# CuI (single layer): search over strain along the line at right angles to a shortest lattice vector under uniaxial stress for a target ionisation energy

Target for CuI (single layer): an ionisation energy of 5.69 eV, within 0.01 eV. I change the strain along the line at right angles to a shortest lattice vector under uniaxial stress and calculate each setting with HSEsol in VASP. Geometries: relaxed earlier with PBE, then kept fixed for these calculations. Runs are possible at -3, -1.5, 0, +1.5 and +3 % and at no other setting.

I started at 0 % and got 5.79 eV.

The value is above the target. To find out which way to move, I ran -1.5 %, which gives 5.74 eV.

By a straight line through the last two results, the target lies at about -3.0 %. I ran the nearest setting, -3 %, and got 5.69 eV.

Close enough to 5.69 eV. Search done.